In this part we want to find which of 13 crystals of space group P3m1 has a band gap of 1.405 eV, within 0.090 eV. The band gap is calculated for one candidate at a time with revPBE in PySCF. Before these calculations, the crystal structures had been relaxed with r2SCAN.

We already have the mean atomic mass for all candidates. It is given in the following table.

```json
[
  {"candidate": "Zn4TeSe2S", "mean atomic mass (u)": 72.39},
  {"candidate": "ZnTe", "mean atomic mass (u)": 96.49},
  {"candidate": "LaScO3", "mean atomic mass (u)": 46.37},
  {"candidate": "GeSn2Pb4C", "mean atomic mass (u)": 143.86},
  {"candidate": "GeSnPb2", "mean atomic mass (u)": 151.44},
  {"candidate": "ZnSe", "mean atomic mass (u)": 72.18},
  {"candidate": "ZnS", "mean atomic mass (u)": 48.72},
  {"candidate": "In2SbP", "mean atomic mass (u)": 95.59},
  {"candidate": "Hg4Te2SeS", "mean atomic mass (u)": 146.07},
  {"candidate": "In3AsP2", "mean atomic mass (u)": 80.22},
  {"candidate": "Al3AsP2", "mean atomic mass (u)": 36.30},
  {"candidate": "MgPbTeSe", "mean atomic mass (u)": 109.52},
  {"candidate": "SiGeSn", "mean atomic mass (u)": 73.14}
]
```

To pick candidates, we used a trend from earlier results for crystals of space group P3m1. There, a higher mean atomic mass mostly comes with a smaller band gap. We started with Al3AsP2, which gives 1.499 eV. The result is too high. LaScO3, with a mean atomic mass of 46.37 u, is a candidate with a higher mean atomic mass, and it gives 3.569 eV. The result for LaScO3 is further from the target than before, which the rule of thumb did not predict. The mean atomic mass is only part of the story, and the search goes on. To bring the value down, the search moves to a higher mean atomic mass and takes MgPbTeSe (109.52 u), which gives 0.706 eV. Following a straight line through the last two points, the target should be at a mean atomic mass of roughly 94.10 u. In2SbP (95.59 u) is the closest remaining candidate, and it gives 0.000 eV. With In2SbP the value moved the wrong way, even though the rule of thumb said otherwise. The mean atomic mass alone does not settle it, so we went on. Since the result was too low, we chose ZnS, with a lower mean atomic mass (48.72 u). Its result was 2.247 eV. The linear estimate from the last two results is a mean atomic mass of about 66.28 u. We chose ZnSe, the nearest of those left at 72.18 u, and got 1.424 eV. Since this is within the tolerance of the target, we can stop here.